Using PBE in Elk, we searched for the strain along [100] under uniaxial stress giving a minimum direct gap of 6.69 eV for CaMgF4 (Cmmm), to within 0.01 eV. The available runs covered 0, +1.2, +2.4 and +3.6 % and no other settings.

We started at +3.6 %, which gave 6.59 eV.

With the first run at one end of the range and its value too low, the remaining settings all lay on one side. We ran +2.4 % next and obtained 6.62 eV.

A linear estimate from the last two runs put the target near -0.4 %, so we ran at 0 %, the closest setting available. It gave 6.69 eV.

It was within the tolerance, so the search stopped there.

The runs described above are summarised below in chronological order.

```
strain (%)  minimum direct gap (eV)
3.6                            6.59
2.4                            6.62
0                              6.69
```